Search among crystals that contain silicon for a given effective electron mass

This search goes through 13 crystals that contain silicon, one at a time, until one shows an effective electron mass of 0.241 mₑ within 0.020 mₑ. Method: rev-vdW-DF2 in CP2K. Band gap of each candidate, from earlier calculations:

| candidate | band gap (eV) |
|---|---|
| SiO2 (I4/mcm) | 4.7 |
| SiGe2 (I-4m2) | 0.5 |
| CaAlSiH (P3m1) | 0.4 |
| BaAlSiH (P3m1) | 0.7 |
| SiS2 (I-42d) | 2.8 |
| HfSiGe4N8 (C2/m) | 0.9 |
| SiGe5N8 (I-4) | 1.9 |
| SiO2 (Fd-3m) | 6.7 |
| SiTe2 (I-42d) | 0.7 |
| Mg2SiSnAs4 (I-4) | 0.8 |
| Si2GeO6 (C2) | 4.5 |
| SiGe3Sn2N8 (Pm) | 1.2 |
| Si5GeN8 (I-4) | 3.5 |

In crystals that contain silicon, band gap is a useful guide, since earlier results mostly pair a larger band gap with a larger effective electron mass.

Starting with SiGe3Sn2N8: 0.215 mₑ.

That is below the target, so the next candidate should have a larger band gap: SiS2, whose band gap is 2.8 eV. It gives 0.447 mₑ.

That is too high, so the next candidate should have a smaller band gap: SiGe5N8, with 1.9 eV, which gives 0.236 mₑ.

The search ends here, with this crystal as the answer.